Aim of this experiment: find, among 14 crystals of three elements, one with a band gap of 5.403 eV (tolerance 0.200 eV). Method: HSE03 in the unnamed plane-wave code, one candidate after the other. The crystal structures had been relaxed with PBEsol before these calculations.

We already know the mean atomic mass of all candidates, as listed here.

| candidate | mean atomic mass (u) |
|---|---|
| AlGaO3 (R3c) | 28.9 |
| LiRhO2 (R-3m) | 35.5 |
| Y2Mn2O7 (Fd-3m) | 36.3 |
| Sc2InF9 (Cmmm) | 31.3 |
| DyNiSb (half-Heusler) | 114.3 |
| Ce3TiO8 (C2/m) | 49.7 |
| Sc4InN5 (I4/m) | 36.5 |
| Zr3HfO8 (Pm-3m) | 48.3 |
| AlGa4P5 (R3m) | 46.1 |
| AlGa4Sb5 (R3m) | 91.5 |
| LaLuO3 (P3m1) | 72.4 |
| Ge2Bi2Te5 (Cm) | 133.5 |
| Ga2AsP (R3m) | 61.3 |
| ScTaO4 (Cmmm) | 48.3 |

Previous results for crystals of three elements suggest a rule we can use here: a higher mean atomic mass mostly comes with a smaller band gap. We pick candidates accordingly. We begin with LiRhO2. Result: 3.135 eV. The result is below the target. We therefore choose a candidate with a lower mean atomic mass, namely AlGaO3 (28.9 u), and obtain 5.529 eV. This crystal is therefore the one we were looking for, and the search ends after two runs.